Identifying a crystal of specified surface energy among films with (0001) faces that contain oxygen

The task is to identify which of 11 films with (0001) faces that contain oxygen has a surface energy of 0.47 J/m², within 0.04 J/m². The surface energy is calculated with PET-OMAD-S in UPET 0.3.1, one candidate at a time. Earlier calculations provide the mean nearest-neighbour distance for every candidate, as given in the following table.

| candidate | crystal structure | film | mean nearest-neighbour distance (Å) |
|---|---|---|---|
| MgTiO3(0001) | R-3 | 9.2 Å | 1.885 |
| MgNiO3(0001) | R-3 | 9.0 Å | 1.887 |
| Y2O3(0001) | P-3m1 | 11.8 Å | 2.261 |
| In2O3(0001) | R-3c | 9.8 Å | 2.083 |
| ZnSnO3(0001) | R-3 | 14.0 Å | 1.993 |
| La2O3(0001) | P-3m1 | 12.1 Å | 2.457 |
| Lu2O3(0001) | P-3m1 | 11.4 Å | 2.230 |
| GeO2(0001) | P3_121 | 17.1 Å | 1.747 |
| Ga2O3(0001) | R-3c | 9.0 Å | 1.879 |
| Al2O3(0001) | P3_121 | 5.5 Å | 1.697 |
| SiO2(0001) | P3_221 | 5.5 Å | 1.577 |

Among films with (0001) faces that contain oxygen, a larger mean nearest-neighbour distance has in earlier results mostly gone with a lower surface energy, and the selection is guided accordingly.

The first candidate is SiO2(0001), with a calculated surface energy of 2.35 J/m². The value is above the target. A larger mean nearest-neighbour distance is therefore sought, and La2O3(0001) (2.457 Å) is calculated next, giving 0.51 J/m². This result matches the target within the tolerance, so the crystal is the one being looked for. The search required two runs.